The question is which strain along [0001] under uniaxial stress brings the density of BaTiFe2O6 (R3) to 5.463 g/cm³, within 0.005 g/cm³. Runs with rigid-ion Morse in LAMMPS are used to find it. The calculations are available only at the following settings: -1, 0, +1 and +2 %.

Starting at 0 %, the calculation returns 5.496 g/cm³. The last result was too high. The correction follows from the fact that stretching a crystal usually lowers its density. The next run was made at +2 %. This gave 5.434 g/cm³. A linear estimate from the last two results points to about +1.1 %. The run at +1 %, the closest available setting, gives 5.465 g/cm³. The search is complete after three runs. At +1 %, the value is 5.465 g/cm³.